### Screening crystals of space group P-6m2 that contain ruthenium for a target density

This entry searches 10 crystals of space group P-6m2 that contain ruthenium for one with a density of 9.76 g/cm³, within 0.10 g/cm³. Each candidate is calculated in turn with PBE in VASP. The table below gives the known mean atomic mass for each candidate.

| candidate | mean atomic mass (u) |
|---|---|
| TiPdRu2Si2 | 68.8 |
| Co2NiRu | 69.4 |
| TiTaRu2 | 107.7 |
| NiRu11 | 97.5 |
| ZrRuN2 | 55.1 |
| NiRu5 | 94.0 |
| Co3Ru | 69.5 |
| Ru8SiGe3 | 87.9 |
| PdRu4Si | 89.8 |
| Al3Cu3Ru2 | 59.2 |

The choice here is guided by earlier results for crystals of space group P-6m2 that contain ruthenium, where a higher mean atomic mass has mostly come with a higher density.

The search starts with ZrRuN2, which gives 8.20 g/cm³.

Since the result is below the target, a crystal with a higher mean atomic mass comes next. Co3Ru, at 69.5 u, gives 9.82 g/cm³.

So this is the crystal in question, and the search stops after two runs.